**Searching crystals that contain sulfur for a target minimum direct gap**

The question is which of 9 crystals that contain sulfur comes within 0.1 eV of a minimum direct gap of 5.8 eV. Calculations with LDA in GPAW check one candidate at a time. The crystal structures come from an earlier relaxation with PBE.

The mean atomic mass of each candidate, known beforehand, appears below.

```
candidate         mean atomic mass (u)
Mg3HgS4 (P3m1)                   50.22
CdZnS2 (R3m)                     60.48
BaPbSO (R3m)                     98.15
Cd2SeS (R3m)                     83.96
ZrCuAgS3 (Cmcm)                  59.80
Pb3SeS2 (I4/mmm)                127.45
Li2SO4 (P2_1/c)                  15.71
CaS (P6_3/mmc)                   36.07
Ga2TeS2 (I4_1md)                 66.23
```

The choice follows a trend seen in earlier results for crystals that contain sulfur. Those with a higher mean atomic mass mostly have a smaller minimum direct gap. The first calculation treats CdZnS2 and yields 1.0 eV. Since the value is too low, we choose Li2SO4, whose mean atomic mass is lower at 15.71 u. Its result is 5.9 eV. This is the crystal sought. The search takes two runs in all.